Exercise: find the number of layers for which the minimum direct gap of SnSeS (P3m1) equals 0.9 eV to within 0.1 eV. We use r2SCAN+D3(BJ), as implemented in VASP. The calculations are limited to the settings 1, 2, 3 and 5 layers.

At 1 layer, the calculation gives 1.7 eV.

The first setting lies at the end of the range. Its value is too high. So the search continues on the one side that is left, with 2 layers. This gives 1.5 eV.

We are closer, but still short of the target. We push on to 5 layers and get 0.9 eV.

The result agrees with the target 0.9 eV within the tolerance. We stop after three runs.